To find the pressure at which ZnGa4CdO8 (F-43m) has a minimum direct gap of 2.405 eV within 0.030 eV, runs at several settings are calculated with PBEsol in ABINIT. Calculations are available only at 0, 5, 10 and 20 GPa.

At 0 GPa, the first calculation gives 2.093 eV.

At the first setting, which lies at the edge of the range, the value was too low. The search continues on the only side left, with 10 GPa, and the result is 2.386 eV.

That is close enough to the target of 2.405 eV, and the search stops here.